This search looks for the pressure that gives AlGaCu2O4 (P2/m) a lattice parameter c of 5.9004 Å, within 0.0030 Å. Each run is a calculation with MACE-MPA-0+D3(BJ) in MACE. The calculations could be run only at 0, 2.5, 5, 7.5 and 10 GPa.

We start at 0 GPa. The result is 5.9471 Å. A known effect guides the next step: pressure usually shortens the lattice parameters. The value so far is too high. So the search moves to 2.5 GPa. That run gives 5.9301 Å. Drawing a straight line through the last two results points to about 6.9 GPa. The closest setting we can use is 7.5 GPa. It gives 5.9007 Å. This result is close enough to the target of 5.9004 Å. The search is over after three runs.

All of the calculations described so far appear below. They are listed in the order they were run.

```
pressure (GPa)   c (Å)
0               5.9471
2.5             5.9301
7.5             5.9007
```